At which biaxial strain in the (001) plane does the density of SnO2 (rutile) reach 6.556 g/cm³, within 0.020 g/cm³? We answer this with PBE calculations in CP2K 2026.2. The choice is restricted to the settings -1, 0, +1 and +2 %, since runs are possible at these values only.

We start at +2 %, which gives 6.341 g/cm³. So far the value is too low. Since stretching a crystal usually lowers its density, the next run moves to the side that this points to, with +1 %, and gives 6.431 g/cm³.

From a linear estimate based on the last two runs, the target lies at about -0.4 %. Running at 0 %, the nearest available setting, yields 6.519 g/cm³. The step helped, though not enough. Continuing to -1 % gives 6.607 g/cm³. Settings -1 % and 0 % are neighbours, and the target of 6.556 g/cm³ lies between their results. Both are outside the tolerance, so the search ends here without success. Of the two, 0 % is closer, at 6.519 g/cm³. Joining the two results with a straight line suggests the target would be reached at about -0.4 %.